Searching crystals that contain zirconium for a target density

Among 12 crystals that contain zirconium, the aim is to find a crystal with a density of 9.4 g/cm³, within 0.3 g/cm³. The calculations use PBE in CP2K and treat one candidate at a time. For every candidate, the mean atomic mass is known in advance. The values are as follows.

```
candidate           mean atomic mass (u)
ZrTi6TaSi8 (Pmm2)                   49.0
ZrHfTi2O8 (Pm)                      41.1
ZrHfGeSnO8 (I-4)                    49.1
Mg2ZrGeO6 (R3)                      30.8
KScZr2O6 (I-42m)                    36.2
ZrHfNb2MoN5 (Imm2)                  62.2
ZrTi2VGe4 (Pmmm)                    66.1
ZrTi2N3 (I4/mmm)                    38.2
BaSrZr2O6 (Cmmm)                    50.3
ZrSiSnO6 (P2)                       37.1
ZrSi3O8 (Fmm2)                      25.3
Zr2In3Au3 (Amm2)                   139.7
```

Earlier results for crystals that contain zirconium show that those with a higher mean atomic mass mostly have a higher density. This guides the choice of the next candidate.

Starting with Mg2ZrGeO6, the calculation gives 4.6 g/cm³. With the value too low, a candidate with a higher mean atomic mass follows. ZrHfNb2MoN5, whose mean atomic mass is 62.2 u, gives 9.3 g/cm³. The crystal therefore meets the condition, and no further candidates need to be checked.